Using VASP with r2SCAN, we calculate the ionisation energy of 12 films with (010) faces that contain selenium, one at a time, until one reaches 4.98 eV within 0.04 eV.

The table below lists the band gap for every candidate, taken from earlier calculations.

| candidate | crystal structure | film | band gap (eV) |
|---|---|---|---|
| FeAsSe(010) | P2_1/c | 5.8 Å | 0.28 |
| Cu2SiSeS2(010) | Imm2 | 16.5 Å | 0.58 |
| Ge6TeSe5(010) | Cm | 5.9 Å | 1.12 |
| Cd5Se2S3(010) | Cm | 8.4 Å | 1.95 |
| ZrHfSe4(010) | P2_1/m | 5.9 Å | 0.85 |
| Zn5Te4Se(010) | Cm | 6.4 Å | 1.99 |
| Cd3Te2Se(010) | Imm2 | 20.2 Å | 1.32 |
| Cd2HgSeS2(010) | Cm | 8.3 Å | 1.58 |
| Ag4TeSe(010) | Pc | 8.7 Å | 0.80 |
| AgSbSe(010) | Pnma | 4.3 Å | 0.52 |
| Lu2Se3(010) | Immm | 11.0 Å | 1.93 |
| TlAgSe(010) | Pnma | 11.5 Å | 1.36 |

Earlier results for films with (010) faces that contain selenium show that those with a larger band gap mostly have a higher ionisation energy, which guides our choice among them.

1. Starting with Cd3Te2Se(010), we obtain an ionisation energy of 5.60 eV.
2. The value is above the target. The next candidate should have a smaller band gap. Cu2SiSeS2(010) has 0.58 eV, and it gives 4.65 eV.
3. Fitting a straight line to the last two results gives a band gap near 0.84 eV. Running ZrHfSe4(010), at 0.85 eV, yields 5.20 eV.
4. The last two results point, on a straight line, to a band gap of about 0.74 eV. The nearest remaining crystal is Ag4TeSe(010), with 0.80 eV, giving 4.99 eV.

That matches the target of 4.98 eV, so this is the crystal sought.